CeO2 (fluorite): determination of the pressure required for a specified density

The aim is to establish, by r2SCAN calculations in the unnamed code, the pressure at which the density of CeO2 (fluorite) equals 7.40 g/cm³ to within 0.05 g/cm³. Runs are limited to -2, 0, 0.9, 2.1, 4.5, 9, 15, 22.5 and 30 GPa, and no intermediate settings are available.

Starting at 0 GPa, the value obtained is 7.11 g/cm³.

The result stands too low, and pressure raises the density. On that basis 4.5 GPa is chosen next and gives 7.27 g/cm³.

A straight line through the last two runs suggests 8.16 GPa. The nearest setting that can be used is 9 GPa, giving 7.42 g/cm³.

The result is within tolerance of the target of 7.40 g/cm³, and the search closes here.